**Picking a crystal with a given volume per atom from crystals that contain vanadium**

This search goes through 9 crystals that contain vanadium to find one with a volume per atom of 13.7 Å³, within 0.2 Å³. The volume per atom is calculated for one candidate at a time, using PBEsol in VASP. We already have the mean atomic mass for each candidate, so we list it here:

```
candidate   structure  mean atomic mass (u)
Hf2V2Si3Ge         Pm                    77
LaVO3            Pnma                    48
VCoSi           P-62m                    46
VBC             P-6m2                    25
NbV            P4/nmm                    72
Ti3VSi2Ge2         Pm                    49
Ti2VCN2        I4/mmm                    31
VGaCo2         P4/mmm                    60
VAu3O4          I-42m                    88
```

The choice is guided by a trend seen in earlier results for crystals that contain vanadium: the ones with a higher mean atomic mass mostly have a larger volume per atom.

1. Starting with Ti3VSi2Ge2, we get 14.7 Å³.
2. Too high, so the next candidate should have a lower mean atomic mass. We take VCoSi (46 u) and get 11.7 Å³.
3. That is too low, so we pick a crystal with a higher mean atomic mass next: LaVO3, whose mean atomic mass is 48 u. It gives 11.7 Å³.

After three runs, the search ends without a hit. The results and the search rule point to a mean atomic mass between 48 u and 49 u for the crystal we are after, and no candidate left on the list sits there. Closest result: Ti3VSi2Ge2, with 14.7 Å³.